## Reaching a target minimum direct gap in Ca3Al2N4 (C2/c) through the strain along [001] under uniaxial stress

The task is to find the strain along [001] under uniaxial stress that gives Ca3Al2N4 (C2/c) a minimum direct gap of 2.49 eV within 0.01 eV. Each run is a PBE calculation in VASP 6.6.1. Only -2, -1, 0, +1 and +2 % are available as settings for the runs.

The first run, at +2 %, gives 2.63 eV. The first result, taken at the outermost setting, exceeded the target. The search can only move one way from there, so +1 % followed, giving 2.58 eV.

A linear estimate from the last two points puts the target near −0.8 %. The closest setting that can be run is −1 %, and it gives 2.49 eV. This is close enough to 2.49 eV, and the search ends after three runs.